The c-axis phonon-limited resistivity at 300 K of CuSn (NiAs type) should come to 5.7 μΩ cm, within 0.1 μΩ cm. The question is which pressure achieves this, and PBEsol calculations in the unnamed plane-wave code settle it. The calculations could be run only at 0, 2, 4 and 6 GPa.

We start at 2 GPa. The result is 6.3 μΩ cm.
So far the value is too high. To learn which way to move, we also run at 0 GPa. That gives 6.7 μΩ cm.
Wrong direction, then. The search switches to the other side, at 6 GPa, which yields 5.7 μΩ cm.
That is within the tolerance, so the search ends here.

The table that follows sums up the runs, from first to last.

```
pressure (GPa)  c-axis phonon-limited resistivity at 300 K (μΩ cm)
2                                                              6.3
0                                                              6.7
6                                                              5.7
```